The question was which of 8 crystals that contain titanium has a mean nearest-neighbour distance of 2.54 Å, within 0.01 Å. We calculated the mean nearest-neighbour distance for one candidate at a time with r2SCAN+D3(BJ) in VASP 6.6.1. We used the known mean atomic mass of the candidates, listed here.

| candidate | mean atomic mass (u) |
|---|---|
| Ti2WS6 (P-6m2) | 52 |
| HfTiSe3S (C2/m) | 83 |
| TiTaSe4 (P-3m1) | 91 |
| TiTa2MoS8 (Pmm2) | 64 |
| Ti2WMoSe8 (P-6m2) | 84 |
| Ti5TeSe8S (P3m1) | 69 |
| TiMoS4 (P-6m2) | 45 |
| TiTe3 (P2_1/m) | 108 |

We used a trend from earlier results for crystals that contain titanium: those with a higher mean atomic mass mostly have a larger mean nearest-neighbour distance.

First calculated was TiTe3, with a mean nearest-neighbour distance of 2.81 Å. Too high. The next candidate, TiTa2MoS8, had a lower mean atomic mass of 64 u and came out at 2.43 Å. A linear estimate gave about 77 u for the mean atomic mass. The closest candidate left was HfTiSe3S, with 83 u, and it came out at 2.56 Å. Since the result was too high, we chose Ti5TeSe8S, with a lower mean atomic mass (69 u). Its result was 2.54 Å. The result was within the tolerance, and the search ended with this crystal.